### Which pressure brings CsSnI2Cl (P4/mmm) to the wanted lattice parameter c?

We calculate the lattice parameter c of CsSnI2Cl (P4/mmm) with MACE-MPA-0 in MACE 0.3.16 at several values of the pressure, and stop when it reaches 5.4683 Å within 0.0100 Å. At present the workflow accepts just the settings 0, 1, 2 and 4 GPa.

The first result is 5.5534 Å, at 0 GPa. The last run leaves the value too high. It is known that pressure usually shortens the lattice parameters. Accordingly, the next run takes 2 GPa, giving 5.4020 Å. A straight line through the last two runs reaches the target at about 1.1 GPa. The nearest available setting is 1 GPa, and it gives 5.4701 Å. That meets the tolerance, and the search for 5.4683 Å ends here.

For reference, the table below gives each run described so far, in the order of execution.

| pressure (GPa) | c (Å) |
|---|---|
| 0 | 5.5534 |
| 2 | 5.4020 |
| 1 | 5.4701 |